# CaSe (rock salt): pressure required for a target density

The question is at which pressure the density of CaSe (rock salt) reaches 3.918 g/cm³, within 0.020 g/cm³. Calculations with PBEsol in ABINIT 10.8.3 answer it. No settings other than 0, 1.5, 3 and 6 GPa were accessible to the calculations.

A first calculation at 6 GPa gives 4.305 g/cm³.

The result is too high, and because pressure raises the density, the search moves to 3 GPa, where the value is 4.124 g/cm³.

A straight line through the last two runs reaches the target at about -0.4 GPa. The nearest available setting, 0 GPa, gives 3.916 g/cm³.

This falls within the tolerance, which concludes the search.